Finding the biaxial strain in the (110) plane that gives Zn2TeS (P-4m2) a chosen volume per atom

At which biaxial strain in the (110) plane does the volume per atom of Zn2TeS (P-4m2) come to 24.340 Å³, within 0.040 Å³? Calculations with PBE in VASP give the answer. Calculations are available only at the following settings: -2.25, -1.5, -0.75 and 0 %.

Starting at 0 %, we obtain 24.620 Å³. We know that stretching a crystal usually gives it more volume. With the value too high, the next run uses −0.75 % and gives 24.451 Å³.

A straight line through the two latest points meets the target at roughly −1.24 %, so the next run is at the nearest available setting, −1.5 %. It yields 24.275 Å³. For the settings available, 24.340 Å³ cannot be hit. It lies between the results of the neighbouring settings −1.5 % and −0.75 %, and neither is within the tolerance. The nearest result is 24.275 Å³, from −1.5 %. Drawing a straight line between the two gives about −1.22 % for the target.